Among 11 crystals that contain magnesium, the workflow searches for one with a band gap of 5.55 eV within 0.20 eV. The band gap is obtained from PBE calculations in FLEUR MaX-R8.1, one candidate at a time. The calculations start from structures that were relaxed earlier with PBEsol.

The candidates are listed below together with their mean atomic mass, which does not need to be calculated.

| candidate | structure | mean atomic mass (u) |
|---|---|---|
| EuMg2Bi2 | P-3m1 | 123.7 |
| MgTi4O8 | R-3m | 26.4 |
| MgTl | CsCl type | 114.3 |
| Mg4OF6 | P4_2/nmc | 20.7 |
| MgZnCd2Te4 | Pmm2 | 103.1 |
| MgZnSe2 | P3m1 | 61.9 |
| MgAuPt4 | P-6 | 166.9 |
| MgAlSe2I | P2/m | 67.2 |
| Mg4HfSiO8 | F-43m | 30.8 |
| La2MgPb | P6_3/mmc | 127.3 |
| MgAgF3 | cubic perovskite | 37.8 |

Among crystals that contain magnesium, a higher mean atomic mass has mostly gone with a smaller band gap in earlier results. This trend guides the choice of candidates.

For the first candidate, MgZnSe2, the calculation gives 1.69 eV. Because the value is too low, the search turns to Mg4OF6, which has a lower mean atomic mass (20.7 u). The calculation gives 5.46 eV. This value matches 5.55 eV within the tolerance, so this crystal is the one that was looked for.